**Searching among crystals that contain silicon for a prescribed band gap**

To identify which of 11 crystals that contain silicon reaches a band gap of 6.46 eV within 0.30 eV, the band gap is calculated candidate by candidate with r2SCAN+rVV10 as implemented in the unnamed plane-wave code. The table below lists the known mean atomic mass of each candidate.

\begin{tabular}{lrr}
\hline
candidate & structure & mean atomic mass (u) \\
\hline
SiS2 & Ibam & 31 \\
MoSi2 & P6\_222 & 51 \\
SiF4 & I-43m & 21 \\
SiO2 & C222\_1 & 20 \\
SiO2 & P4\_12\_12 & 20 \\
Fe11Si5 & Pm-3m & 47 \\
CaSi & Cmcm & 34 \\
HfSi & Pnma & 103 \\
SiRh2 & Pnma & 78 \\
LaSi & Pnma & 83 \\
HfSiO4 & I4\_1/amd & 45 \\
\hline
\end{tabular}

Earlier results indicate that, within crystals that contain silicon, the band gap mostly falls as the mean atomic mass rises: those with a higher mean atomic mass have a smaller band gap. The search was directed on this basis.

A value of 3.09 eV is found for the first candidate, SiS2. To raise the result, a crystal with a lower mean atomic mass is selected: SiO2 (C222_1) (20 u). Its calculation yields 6.28 eV. The target of 6.46 eV is reached within the tolerance, and the search was completed after two runs with this crystal.